Goal: the biaxial strain in the (001) plane that brings the in-plane stress of ZnTe (zinc blende) to 0.34 GPa, within 0.06 GPa. Each run is a calculation with PET-OMAD-S in UPET. The setup allows runs at -1, -0.5, +0.5 and +1 %, with no settings in between or beyond these.

The run at +1 % comes out at 0.61 GPa. So far the result is too high. It is known that more stretching needs more tensile stress. That points to -0.5 % as the next setting, and it gives -0.33 GPa. The straight line through the two latest points crosses the target at roughly +0.57 %. At +0.5 %, the nearest setting, the value is 0.31 GPa. The target is reached at +0.5 %, where the value is 0.31 GPa. In total, three runs were made.